This search covers 11 crystals that contain cadmium. The target formation energy is −0.4490 eV/atom, with a tolerance of 0.0500 eV/atom. One candidate at a time is calculated with PBEsol, using GPAW. The table below lists the mean atomic mass of each candidate. These values are already known.

```
candidate    structure  mean atomic mass (u)
ZnCd3TeSe2S         Cm                    90
KLiCdTe2         I-4m2                    83
BeCdSi2P4          I-4                    38
Cd2TeSe         Pmc2_1                   108
SrCdF4            R-3m                    46
MgZn2CdS4         P3m1                    49
Mg2ZnCdSe4          Cm                    68
Cd5SeS4           Imm2                    77
CdGeH3F3          Pmmm                    31
Cd4SiSnO8          I-4                    52
Cd2HgTe2S         Imm2                   119
```

Earlier results for crystals that contain cadmium help here. In them, mean atomic mass and formation energy mostly increase together. The choice of candidate follows from this. The search begins with Cd5SeS4, which gives −0.6229 eV/atom. The result is too low. The search moves to a higher mean atomic mass. The next candidate is KLiCdTe2, at 83 u. It yields −0.8243 eV/atom. Against the rule of thumb, KLiCdTe2 moved the value away from the target. The mean atomic mass is therefore not the only thing that matters. The search proceeds. Since the result is too low, the next candidate has a higher mean atomic mass. It is Cd2TeSe, whose mean atomic mass is 108 u. The calculation gives −0.4610 eV/atom. This is within the tolerance of the target. This crystal is the one we were looking for.